Finding the pressure that gives HgPI2N (Amm2) a set lattice parameter b

At which pressure does the lattice parameter b of HgPI2N (Amm2) come to 10.33 Å, within 0.06 Å? We find out with optB88-vdW in CP2K. We restrict the search to the settings we can compute, which are 0, 1, 2, 3 and 4 GPa.

Run one uses 0 GPa and yields 11.17 Å. Physics points the way here: pressure usually shortens the lattice parameters. With the value too high, we pick 1 GPa. The result is 10.64 Å. Fit a straight line to the last two points. It predicts the target at about 1.6 GPa. At 2 GPa, the nearest setting, we obtain 10.33 Å. That is close enough to 10.33 Å, and we stop here after three runs.